Search over pressure for a wanted lattice parameter c of CsO2 (I4/mmm)

Calculations with MACE-MPA-0 in MACE 0.3.16 were used to find the pressure at which CsO2 (I4/mmm) has a lattice parameter c of 6.8724 Å, within 0.0200 Å. Only 0, 2, 4 and 6 GPa are available as settings for these runs.

A first run was made at 0 GPa and gave 7.2074 Å. Because the result so far was too high and pressure usually shortens the lattice parameters, 4 GPa was chosen next. It gave 6.9413 Å. Going further in the same direction, a run at 6 GPa was made, giving 6.8618 Å. This lies within the tolerance, and the search was stopped after three runs. Exactly 6.8724 Å would be obtained at about 5.73 GPa, as estimated by interpolation between the runs.

The runs referred to above are summarised in the following table, in the order in which they were performed.

\begin{tabular}{lr}
\hline
pressure (GPa) & c (Å) \\
\hline
0 & 7.2074 \\
4 & 6.9413 \\
6 & 6.8618 \\
\hline
\end{tabular}